Among 10 crystals that contain potassium, we look for one whose band gap equals 4.0 eV to within 0.2 eV. The band gap is calculated with PBEsol in VASP 6.6.1, one candidate after another. To steer the search we use the mean atomic mass, which is already known for every candidate, as shown in the table below.

| candidate | structure | mean atomic mass (u) |
|---|---|---|
| K2Ag2O5 | P4/mmm | 41.55 |
| KAg4Br | I4/mcm | 91.75 |
| KCl | CsCl type | 37.27 |
| K4InP2 | R-3m | 47.59 |
| KMgF3 | Cmmm | 24.08 |
| KCl | NiAs type | 37.27 |
| KBr | Cm | 59.50 |
| KB3H8 | Cmcm | 6.63 |
| KNaBr2 | R-3m | 55.47 |
| KI | I4/mmm | 83.00 |

Among crystals that contain potassium, a higher mean atomic mass has mostly gone together with a smaller band gap in earlier results. We use this trend to decide which candidate to try next.

Beginning with KMgF3, we find a band gap of 7.1 eV. This is too high, so a crystal with a higher mean atomic mass is chosen next: KNaBr2, with a mean atomic mass of 55.47 u. It gives 4.1 eV. Since this is within the tolerance of the target, this crystal is the one we were looking for.